## A target effective hole mass among crystals of space group P-6m2 that contain nitrogen

Among 9 crystals of space group P-6m2 that contain nitrogen, I looked for one with an effective hole mass of 0.071 mₑ, give or take 0.010 mₑ. Each candidate was calculated separately with LDA in CP2K.

From earlier calculations we already know the band gap of every candidate:

| candidate | band gap (eV) |
|---|---|
| Al6PN5 | 1.4 |
| Ga2B2AsN3 | 0.6 |
| AlB3P2N2 | 0.6 |
| B4PN3 | 0.3 |
| GaB3P2N2 | 0.6 |
| B4AsN3 | 0.4 |
| ScAlN2 | 1.6 |
| B6PN5 | 0.6 |
| YAlN2 | 0.6 |

Looking at earlier results for crystals of space group P-6m2 that contain nitrogen, those with a larger band gap tend to have a larger effective hole mass. I used that to pick candidates.

1. The first candidate is AlB3P2N2, and its effective hole mass comes out at 0.196 mₑ.
2. That's too high, so next is a crystal with a smaller band gap: B4AsN3, at 0.4 eV. It gives 0.075 mₑ.

This one meets the target of 0.071 mₑ, so the search ends here after two runs.